### Locating the pressure at which AlGa3B2N6 (Cm) reaches a set minimum direct gap

The task is to find the pressure that puts the minimum direct gap of AlGa3B2N6 (Cm) at 2.97 eV, with a tolerance of 0.01 eV. We calculate with LDA, using CP2K. The available settings are 0, 2.5, 5 and 10 GPa. There are no runs at any other setting.

Starting point: 0 GPa, which gives 2.94 eV. Too low at an extreme setting means the search can only move one way. The next run uses 2.5 GPa and returns 2.97 eV. Inside the tolerance. The search finishes after two runs.